The question is which pressure gives Al4Sb3As (Cmmm) a lattice parameter a of 6.86 Å, within 0.01 Å. It is answered by calculations with PBEsol, carried out in VASP 6.6.1. Calculations are available only at the following settings: 0, 2, 4 and 6 GPa.

The first run, at 4 GPa, gives 6.80 Å. The next run uses 0 GPa and gives 6.93 Å. This choice follows from the value so far being too low, since pressure usually shortens the lattice parameters. A straight line through the last two runs reaches the target at about 2.2 GPa. The nearest available setting is 2 GPa, which gives 6.86 Å. This is within the tolerance, and the search ends after three runs.

The table below lists every run described above, in the order in which it was carried out.

| pressure (GPa) | a (Å) |
|---|---|
| 4 | 6.80 |
| 0 | 6.93 |
| 2 | 6.86 |